### Search among crystals of space group Fmm2 for a set mean nearest-neighbour distance

Among 8 crystals of space group Fmm2, one with a mean nearest-neighbour distance of 2.1813 Å (tolerance 0.0200 Å) is sought. The mean nearest-neighbour distance is calculated candidate by candidate using PBE in SIESTA. The mean atomic mass of each candidate is already known and is listed below.

<table>
<tr><th>candidate</th><th>mean atomic mass (u)</th></tr>
<tr><td>BaZrHfSnO6</td><td>62</td></tr>
<tr><td>Mg2Hg2Te3Se</td><td>114</td></tr>
<tr><td>Zn4Cd4TeSeS6</td><td>69</td></tr>
<tr><td>Mg2Zn2Te3Se</td><td>80</td></tr>
<tr><td>Mg2Cd2Te3Se</td><td>92</td></tr>
<tr><td>Ga2In2AsN3</td><td>61</td></tr>
<tr><td>TaWMo</td><td>154</td></tr>
<tr><td>CdRh2GePb2</td><td>134</td></tr>
</table>

Candidates are picked using a trend seen in earlier results for crystals of space group Fmm2, where a higher mean atomic mass mostly goes with a larger mean nearest-neighbour distance. The first candidate is Mg2Zn2Te3Se, with a mean nearest-neighbour distance of 2.6302 Å. The result exceeds the target, so a crystal with a lower mean atomic mass is needed. BaZrHfSnO6, with 62 u, gives 2.1789 Å. The search is complete after two runs, as this is the crystal sought.